How to set the volume per atom so that ZnS (rock salt) reaches a chosen pressure

We want the volume per atom at which ZnS (rock salt) has a pressure of -3.7 GPa, give or take 0.5 GPa. The runs below use LDA in the unnamed plane-wave code. The choice is limited to 14.575, 15.223, 15.313 and 15.87 Å³, so any answer has to be one of those.

The run at 14.575 Å³ is the starting point, and it yields 5.9 GPa.
At this point the result is too high. The physics helps here: a smaller volume means a higher pressure. So 15.223 Å³ is the sensible next step, and it returns 0.6 GPa.
From the last two results, a straight line hits the target at roughly 15.749 Å³. The nearest setting, 15.87 Å³, gives -3.6 GPa.
That is within the tolerance, so the search stops here.